Adjusting the volume per atom of In7Ni4Sb (R3m) by biaxial strain in the (0001) plane

At which biaxial strain in the (0001) plane does In7Ni4Sb (R3m) attain a volume per atom of 20.358 Å³, within a tolerance of 0.040 Å³? Calculations with PBE in VASP are used to answer this. Calculations are available only at the following settings: -1.2, 0, +1.2 and +2.4 %.

The search begins at +1.2 %, where the result is 20.596 Å³. The present value is too high. As stretching a crystal usually gives it more volume, the appropriate next setting is 0 %. The calculation at this setting gives 20.355 Å³. This result is within the tolerance, and the search ends after two runs.